Among 13 crystals of space group I4/m, a crystal is sought whose formation energy is −2.4801 eV/atom, to within 0.0700 eV/atom. For this purpose the formation energy is calculated candidate by candidate with PBEsol using VASP 6.6.1. Values of the mean atomic mass, known beforehand for every candidate, are collected in the following table.

| candidate | mean atomic mass (u) |
|---|---|
| Sr2NiSeO6 | 40.9 |
| Ca2SnPbO6 | 50.2 |
| Ba2CaWSe6 | 97.2 |
| Sr4CaO5 | 47.1 |
| ZrRuPb2O6 | 70.3 |
| Ca2ZnWO6 | 42.5 |
| Sr2ZrTiO6 | 41.0 |
| HfRuPb2O6 | 79.0 |
| Sr2MgWO6 | 47.9 |
| Sr2HfRuO6 | 55.1 |
| FeNi2Pt12 | 167.6 |
| TiRuPb2O6 | 65.9 |
| Sr2PtTeO6 | 59.4 |

Among crystals of space group I4/m, earlier results indicate that the formation energy is mostly higher where the mean atomic mass is higher. The candidates are selected with this in mind. The search begins with FeNi2Pt12, and its formation energy is found to be −0.0666 eV/atom. To lower the result, a crystal with a lower mean atomic mass is required, and ZrRuPb2O6, with 70.3 u, is selected. It gives −1.8195 eV/atom. This result is too high, so a crystal with a lower mean atomic mass is taken next: Ca2ZnWO6, with a mean atomic mass of 42.5 u. It gives −2.5193 eV/atom. The target of −2.4801 eV/atom is met within the tolerance, and the search among the crystals ends here.